### Determination of the biaxial strain in the (0001) plane at which Zn4HgSe2S3 (Cm) attains a prescribed in-plane stress

For Zn4HgSe2S3 (Cm), the biaxial strain in the (0001) plane is sought at which an in-plane stress of 1.24 GPa is obtained, with a tolerance of 0.20 GPa. All runs were carried out with Stillinger-Weber in LAMMPS 22 Jul 2025. The settings accessible to the calculations are restricted to -2, -1, +1 and +2 %.

The search is started at −1 %, which yields −1.16 GPa.

The last value was found to be too low. This points to the side of +2 %, because more stretching needs more tensile stress, and a value of 2.34 GPa was obtained with that setting.

The last two runs define a straight line that meets the target near +1.1 %. The closest setting that can be used is +1 %, which gives 1.15 GPa.

This is within the tolerance of the target, 1.24 GPa, and the search was ended after three runs.

In the following table, every run described above is reported in the order of execution.

| strain (%) | in-plane stress (GPa) |
|---|---|
| −1 | −1.16 |
| 2 | 2.34 |
| 1 | 1.15 |